Question: what pressure gives Ag2S (antifluorite) a volume per atom of 17.16 Å³, within 0.30 Å³? The runs below use PBEsol as implemented in the unnamed plane-wave code. I can run calculations only at the following settings: -2, -1, 0, 1.8, 4.2, 9, 18, 30, 45 and 60 GPa.

At 18 GPa, the result is 16.22 Å³. The value so far is too low. Since pressure lowers the volume per atom, I moved to 9 GPa, which gives 17.25 Å³. It matches the target of 17.16 Å³ within the tolerance. Search complete. Exactly 17.16 Å³ would lie at roughly 9.79 GPa, interpolating between runs.